## Exercise: a search through crystals that contain lead for a chosen bulk modulus

We have 12 crystals that contain lead and want the one with a bulk modulus of 183 GPa, allowing 4 GPa. The bulk modulus is calculated with PBEsol in VASP for one candidate at a time. From earlier calculations we already know the formation energy of every candidate. Here they are:

```
candidate                  formation energy (eV/atom)
HfPbO3 (cubic perovskite)                     -2.6301
SnPb4Se5 (I4/mmm)                             -0.5220
Ba2TiPbO6 (P4/mmm)                            -2.4783
WPbO4 (I4_1/a)                                -1.9469
Pb4SeS3 (Pmmm)                                -0.5441
SnPb3 (Cu3Au type)                            -0.0028
Ca3PbTe4 (Pm-3m)                              -1.3182
PbSnS2 (R-3m)                                 -0.4999
CdPbTeSe (R3m)                                -0.3943
Sr2ZrPbO6 (Fm-3m)                             -2.5477
CaPbSe2 (R-3m)                                -1.2666
CdPb3Te4 (R-3m)                               -0.3417
```

Earlier results for crystals that contain lead show that those with a higher formation energy mostly have a lower bulk modulus. We use this to guide the choice.

The first candidate is Ba2TiPbO6, and its bulk modulus comes out as 147 GPa. The result is below the target. We therefore pick a crystal with a lower formation energy, HfPbO3 (-2.6301 eV/atom), and get 181 GPa. We are within the tolerance now, so the search stops here with this crystal after two runs.